## Finding a crystal with the right substitution energy among bismuth-doped crystals

Which of these 11 bismuth-doped crystals has a substitution energy of 7.74 eV? We accept anything within 0.30 eV and check candidates one by one with SevenNet-l3i5 calculations in SevenNet.

Here is the change in volume per atom for each candidate, known from earlier calculations:

| candidate | crystal structure | defect | change in volume (%) |
|---|---|---|---|
| Sn3Pb4Se5S2 | Imm2 | Bi-doped, cell of 28 atoms | 0.7 |
| Si7Ge | R3 | Bi-doped, cell of 32 atoms | 2.0 |
| Cu3SbS4 | I-42m | Bi-doped, cell of 32 atoms | 0.9 |
| Zn3CdSeS3 | R3m | Bi-doped, cell of 32 atoms | 1.7 |
| ZrHfN2 | P-3m1 | Bi-doped, cell of 32 atoms | 2.4 |
| Si7Ge3 | Cm | Bi-doped, cell of 30 atoms | 2.4 |
| HfTi2NbN4 | P3m1 | Bi-doped, cell of 32 atoms | 4.3 |
| CdCuGe | Ima2 | Bi-doped, cell of 24 atoms | 3.2 |
| MgCu4Sn | F-43m | Bi-doped, cell of 24 atoms | 1.4 |
| HfNbCN | R3m | Bi-doped, cell of 28 atoms | 3.6 |
| ZnCd2HgTe4 | P3m1 | Bi-doped, cell of 32 atoms | 0.4 |

Earlier results give a useful rule for bismuth-doped crystals: where the change in volume per atom is larger, the substitution energy is mostly higher as well. We let this guide the choice.

Starting with Bi-doped Sn3Pb4Se5S2, the substitution energy is 0.37 eV.

As the result falls short of the target, Bi-doped HfNbCN, with a larger change in volume per atom of 3.6 %, is calculated next and gives 6.10 eV.

This is below the target. The next crystal is Bi-doped HfTi2NbN4, whose change in volume per atom of 4.3 % is larger. It gives 7.54 eV.

This is the one, so we stop the search here.